Here the search runs over crystals, not settings: 9 films with (11-20) faces, each calculated in turn with PBEsol in Quantum ESPRESSO, until one has a surface energy of 0.4 J/m² within 0.1 J/m².

Earlier calculations give the mean nearest-neighbour distance of each candidate:

| candidate | crystal structure | film | mean nearest-neighbour distance (Å) |
|---|---|---|---|
| LaY(11-20) | WC type | 5.4 Å | 3.4136 |
| GaAl3N4(11-20) | P3m1 | 6.3 Å | 1.8335 |
| Mg2AsI(11-20) | P3m1 | 4.1 Å | 2.7207 |
| PdPtTe2(11-20) | R3m | 4.0 Å | 2.5483 |
| Ti(11-20) | P6/mmm | 4.5 Å | 2.6254 |
| CoAg(11-20) | WC type | 5.3 Å | 2.4048 |
| B5Sb2AsP2(11-20) | R3m | 5.2 Å | 1.9902 |
| Zr2CN(11-20) | R-3m | 6.5 Å | 2.1501 |
| Cd2SeS(11-20) | P3m1 | 8.4 Å | 2.5081 |

Earlier results show a rule for films with (11-20) faces: if the mean nearest-neighbour distance is larger, the surface energy is mostly lower. The choice follows this rule.

Candidate one is B5Sb2AsP2(11-20), and its surface energy is 1.4 J/m². This lies above the target. A crystal with a larger mean nearest-neighbour distance comes next, namely Cd2SeS(11-20) (2.5081 Å), and the result is 0.3 J/m². That matches 0.4 J/m² closely enough, and we have found our crystal.